Search for the biaxial strain in the (001) plane at which ScAs (rock salt) reaches a set density

I want to find the biaxial strain in the (001) plane at which ScAs (rock salt) has a density of 4.859 g/cm³, within 0.020 g/cm³. For this, I run PBEsol calculations in Quantum ESPRESSO 7.5. The set of settings I can compute is fixed to -2.4, -1.2, 0, +1.2 and +2.4 %, and no other setting can be checked.

At 0 %, the first calculation yields 5.022 g/cm³. So far the value is too high. It is known that stretching a crystal usually lowers its density. I therefore choose +1.2 % as the next setting and obtain 4.921 g/cm³. I estimate the target at about +1.9 % with a straight line through the previous two runs. Running at +2.4 %, the nearest setting, I obtain 4.823 g/cm³. No available setting meets the tolerance. The target of 4.859 g/cm³ lies between the results for +1.2 % and +2.4 %, which are neighbouring settings, but neither result is close enough. The closer of the two is +2.4 %, at 4.823 g/cm³. A straight line between the two results reaches 4.859 g/cm³ at about +2.0 %.

I list the complete sequence of runs below, in the order in which I performed them.

```
strain (%)  density (g/cm³)
0                     5.022
1.2                   4.921
2.4                   4.823
```